Find, with LDA in CP2K 2026.2, the pressure that gives MoB2 (P6/mmm) a volume per atom of 8.12 Å³ within 0.02 Å³. Runs are possible only at 0, 5, 10, 15 and 20 GPa.

The run at 0 GPa comes out at 8.46 Å³. Value too high. Since pressure lowers the volume per atom, next: 10 GPa, giving 8.23 Å³. A straight line through the last two runs reaches the target near 14.8 GPa. The nearest available setting, 15 GPa, gives 8.12 Å³. This lies within the tolerance. Done after three runs.